The target was a density of 13.350 g/cm³ for MoPb2 (P6_422), with a tolerance of 0.006 g/cm³, and the setting to find was the strain along [1-100] under uniaxial stress. All runs used LDA in SIESTA 5.4.2. Only the settings -2.25, -1.5, -0.75 and 0 % were available for runs, so I could not check anything in between.

The first run, at -1.5 %, gave 13.306 g/cm³. With the result too low, I used the fact that stretching a crystal usually lowers its density to pick the side of the next step. -2.25 % gave 13.352 g/cm³. That was within the tolerance of the target, so the search stopped there.